Among 13 crystals that contain molybdenum, we are looking for one with a formation energy of -2.69 eV/atom, within 0.10 eV/atom. We compute the formation energy for one crystal after another, using r2SCAN in GPAW.

We start from what earlier calculations tell us about the mean nearest-neighbour distance of each candidate:

```
candidate   structure  mean nearest-neighbour distance (Å)
Ti2MoSiC2       P-6m2                                2.205
TiMoSi3Ge        Amm2                                2.632
CoPtMo2          P3m1                                2.659
Nb2WMo2          R-3m                                2.753
W3Mo             Ama2                                2.598
HfTiMo2N4        Pmm2                                2.152
K2ZrMoO6       P4/mmm                                2.131
Al5AgWMo       P4/mmm                                2.725
TlMo6Te8          R-3                                2.754
WMoN2              Cc                                2.148
MoB2             R-3m                                1.932
TiNbMo2Si4       Pmm2                                2.598
HfMoO4           P2_1                                2.046
```

For crystals that contain molybdenum, earlier results suggest that a larger mean nearest-neighbour distance mostly goes with a higher formation energy. That tells us which candidate to try.

We start with K2ZrMoO6, and its formation energy comes out as -2.56 eV/atom.

Too high. HfMoO4, whose mean nearest-neighbour distance is 2.046 Å, is smaller in mean nearest-neighbour distance and gives -2.76 eV/atom.

That matches the target of -2.69 eV/atom, and we can stop after two runs.